**Screening crystals of space group I-4m2 by maximum atomic spin moment**

This exercise looks for a maximum atomic spin moment of 6.889 μB, within 0.300 μB, among 11 crystals of space group I-4m2. Candidates are run one after the other with PBE in the unnamed plane-wave code.

The table below lists the volume per atom of each candidate from earlier calculations.

| candidate | volume per atom (Å³) |
|---|---|
| FePdB2 | 9.2 |
| MnAuSb | 22.3 |
| CaCoPdAs2 | 18.1 |
| TiNbO4 | 12.6 |
| CaCoPdP2 | 15.6 |
| GdGeSn | 26.0 |
| TiVO4 | 11.3 |
| GdYV2O8 | 13.8 |
| TiTaO4 | 12.7 |
| CaCdCoAs2 | 20.4 |
| HfCoNiSi2 | 13.6 |

For crystals of space group I-4m2, earlier results link a larger volume per atom to a larger maximum atomic spin moment in most cases. The choice of candidates follows this rule. The search begins with HfCoNiSi2, which gives 0.516 μB. We need a higher value and therefore a larger volume per atom. The next candidate, GdGeSn (26.0 Å³), yields 6.983 μB. The result matches the target of 6.889 μB, so this is the crystal sought. The search ends after two runs.